### Identification of a crystal with a given elastic constant C33 among crystals that contain nitrogen

This section searches 9 crystals that contain nitrogen for an elastic constant C33 of 426.70 GPa within 10.00 GPa, calculating one candidate at a time with PET-MAD-S 1.6 in UPET. Earlier calculations provide the formation energy for all candidates. These values are collected below.

| candidate | structure | formation energy (eV/atom) |
|---|---|---|
| Sc3GaN4 | R-3m | -1.7129 |
| Y3ScIn4B4N12 | P3m1 | -0.5643 |
| ZrCuN2 | P3m1 | -0.7742 |
| ScAlIn2N4 | I-42m | -0.8899 |
| HfNb2Mo3N6 | P3m1 | -0.8755 |
| CsZrCuN2 | P-4m2 | -0.7054 |
| KNaPbN2 | P-4m2 | 0.4216 |
| MgGePb2N4 | I-4 | 0.1101 |
| Hf5GeN8 | R-3m | -1.5270 |

The selection relies on a trend found earlier for crystals that contain nitrogen: a higher formation energy mostly accompanies a lower elastic constant C33.

The first calculation, for Hf5GeN8, yields an elastic constant C33 of 357.30 GPa.

The value lies below the target. Choosing a lower formation energy, the next candidate is Sc3GaN4 at -1.7129 eV/atom, giving 430.47 GPa.

The crystal sought has thereby been found, after two runs in total.